The aim is to find the biaxial strain in the (001) plane at which the density of HfTiO4 (Pnc2) reaches 6.731 g/cm³, to within 0.020 g/cm³. The density is calculated with RPBE in VASP 6.6.1. Calculations are available only at the following settings: -2.4, -1.2, 0, +1.2 and +2.4 %.

A first calculation at -2.4 % gives 6.959 g/cm³. As the result to date is too high, and because stretching a crystal usually lowers its density, the search moves to 0 %. This gives 6.806 g/cm³. Drawing a straight line through the last two results gives about +1.2 % for the target. The run is made at +1.2 %, the nearest available setting, and yields 6.725 g/cm³. As this falls within the tolerance, the search is complete.